Target: a work function of 4.813 eV, within 0.060 eV, among 11 films with (10-10) faces that contain phosphorus. Each candidate is calculated in turn with PBEsol in VASP. Values of mean nearest-neighbour distance from earlier calculations are given for each candidate in the table below.

| candidate | crystal structure | film | mean nearest-neighbour distance (Å) |
|---|---|---|---|
| Ga3SbP2(10-10) | – | 10 Å, Sb at the surface | 2.377 |
| Ca3Ag3AsP2(10-10) | P-62m | 18.1 Å | 2.702 |
| HfMoP(10-10) | P-62m | 11.9 Å | 2.535 |
| Ta2NbP3(10-10) | – | 10 Å, Ta at the surface | 2.480 |
| Ni3As2P(10-10) | – | 9 Å, P at the surface | 2.338 |
| ZrRuP(10-10) | P-62m | 16.7 Å | 2.511 |
| ZrTaNbP3(10-10) | – | 10 Å, Zr at the surface | 2.527 |
| WP(10-10) | wurtzite | 10.4 Å | 2.375 |
| Ta2WPN2(10-10) | – | 9 Å, P at the surface | 2.126 |
| Ni2P(10-10) | P-62m | 10.1 Å | 2.202 |
| Ni3Mo2P(10-10) | P6_3/mmc | 8.1 Å | 2.372 |

Among films with (10-10) faces that contain phosphorus, a larger mean nearest-neighbour distance has mostly gone with a smaller work function in earlier results. The choice is guided by this.

The first candidate is Ta2WPN2(10-10), with a work function of 4.888 eV. To bring the result down, Ni3As2P(10-10) is calculated next, with a larger mean nearest-neighbour distance of 2.338 Å. It gives 5.248 eV. Contrary to the rule of thumb, the value for Ni3As2P(10-10) lies further from the target. Evidently more than the mean nearest-neighbour distance matters. The search proceeds. Since the last value exceeds the target, a candidate with a larger mean nearest-neighbour distance is chosen. Ga3SbP2(10-10) (2.377 Å) gives 3.838 eV. The last two results, joined by a straight line, point to a mean nearest-neighbour distance of about 2.350 Å. Nearest among those left is Ni3Mo2P(10-10) (2.372 Å), which gives 4.819 eV. This crystal matches the target, so the search is stopped. Total: four runs.